Among 11 crystals of space group P3m1 that contain sulfur, one with an isotopically pure lattice thermal conductivity at 300 K of 6.9 W/(m K), within 0.3 W/(m K), is wanted. Calculations with PET-OMAD-S in UPET treat one candidate at a time.

For each candidate, the Debye temperature is already known from previous calculations. The table below shows these values.

| candidate | elastic Debye temperature (K) |
|---|---|
| MgBeCdS3 | 303 |
| Zn3HgSe2S2 | 245 |
| Cd6Te3Se2S | 169 |
| CdHgS2 | 177 |
| MgCdSeS | 214 |
| Zn2Cd2TeS3 | 222 |
| Zn3CdSe2S2 | 267 |
| Zn3CdSeS3 | 286 |
| MgZnCdS3 | 278 |
| Mg2Zn2TeS3 | 279 |
| MgZn2S3 | 336 |

The choice is guided by a trend seen in earlier results for crystals of space group P3m1 that contain sulfur. In these, the isotopically pure lattice thermal conductivity at 300 K is mostly higher where the Debye temperature is higher.

For Zn3HgSe2S2, the first candidate, the calculation yields 2.5 W/(m K). This is too low, so a crystal with a higher Debye temperature comes next. It is MgBeCdS3, with a Debye temperature of 303 K, and it gives 6.7 W/(m K). The tolerance is satisfied. The search ends with this crystal.